**Search for the pressure that gives Na (bcc) the wanted density**

For Na (bcc), the pressure was sought at which the calculated density equals 1.23 g/cm³ within 0.02 g/cm³. All runs used PW91 in SIESTA. At 0, 2, 4 and 6 GPa, and at no other setting, runs could be performed.

A value of 1.04 g/cm³ is obtained in the first run, at 0 GPa. The value obtained so far is too low. Since pressure raises the density, the next run uses 2 GPa, which gives 1.24 g/cm³. That is close enough to 1.23 g/cm³, and the search concludes after two runs.